# Determination of the strain along [110] under uniaxial stress at which Fe6NiPt (P4/mmm) attains a specified transverse strain

Calculations with PBEsol in VASP are carried out at several values of the strain along [110] under uniaxial stress until the transverse strain of Fe6NiPt (P4/mmm) lies within 0.06 % of -0.30 %. Runs can be performed only at -1.5, -0.75, +0.75 and +1.5 %.

The search begins at -0.75 %, which gives 0.31 %. The search has so far produced a value that is too high. Because a crystal that is stretched in one direction usually shrinks across it, it proceeds to +0.75 %, where the result is -0.32 %.

This falls within the tolerance of the target, so the search ends. Interpolated between the calculated points, a value of exactly -0.30 % lies at about +0.702 %.